One of 17 films with (010) faces is wanted whose electron affinity is 2.4 eV within 0.1 eV. The electron affinity comes from revTPSS runs in VASP, one crystal per run. Structures were relaxed beforehand with PBEsol.

The candidates and their band gaps, as obtained in earlier calculations:

| candidate | crystal structure | film | band gap (eV) |
|---|---|---|---|
| CsPbBr3(010) | Pnma | 4.5 Å | 4.05 |
| SnS(010) | Pnma | 8.0 Å | 1.15 |
| Sc2GaN3(010) | Immm | 8.9 Å | 0.94 |
| Ga3In2SbAs4(010) | Cm | 6.3 Å | 0.23 |
| GaHO2(010) | Pnma | 7.4 Å | 2.77 |
| In3Sb2P(010) | Imm2 | 20.1 Å | 0.32 |
| Al3SbAs2(010) | Imm2 | 12.4 Å | 0.54 |
| TaAlO4(010) | C2/c | 15.0 Å | 3.15 |
| Si2GeN4(010) | P2_1/m | 4.5 Å | 0.85 |
| Al4Ga3In2N9(010) | – | 14 Å, In at the surface | 0.33 |
| Mg2SnO4(010) | Pbam | 14.7 Å | 3.17 |
| ZrHfO4(010) | – | 7 Å, O at the surface | 3.66 |
| HfSiO4(010) | Cmmm | 13.0 Å | 1.60 |
| Ta2O5(010) | Pmmn | 19.5 Å | 1.01 |
| ZrHfSe2O2(010) | – | 7 Å, Se at the surface | 0.20 |
| KCSN(010) | Pbcm | 9.9 Å | 4.43 |
| SnSiO4(010) | Cmmm | 16.1 Å | 1.63 |

Among films with (010) faces, a larger band gap has mostly gone with a smaller electron affinity in earlier results, and the search uses this.

Al3SbAs2(010) comes first and gives 4.4 eV. Above the target. Next is TaAlO4(010), whose band gap is larger at 3.15 eV, with a result of 3.8 eV. The result is above the target. We move to a larger band gap and take KCSN(010) (4.43 eV), which gives 1.6 eV. A straight line through the last two results puts the target at a band gap of about 3.96 eV. Nearest among the rest is CsPbBr3(010) (4.05 eV), which gives 2.3 eV. This crystal matches the target value 2.4 eV, so the search stops after four runs.